Which pressure gives TaVSe5 (I4mm) the required lattice parameter c

PBEsol calculations in VASP locate the pressure that gives TaVSe5 (I4mm) a lattice parameter c of 10.91 Å, within 0.06 Å. We can run calculations only at 0, 1, 2, 3 and 4 GPa.

A first calculation at 4 GPa returns 10.53 Å.
The current result is too low, and pressure usually shortens the lattice parameters. The search therefore tries 2 GPa next and obtains 11.24 Å.
A straight line through the last two runs reaches the target at about 2.9 GPa. The nearest available setting is 3 GPa, which gives 10.94 Å.
This lies within the tolerance around the target of 10.91 Å, so the search stops after three runs.

The table below lists every run described above, in the order we made them.

\begin{tabular}{lr}
\hline
pressure (GPa) & c (Å) \\
\hline
4 & 10.53 \\
2 & 11.24 \\
3 & 10.94 \\
\hline
\end{tabular}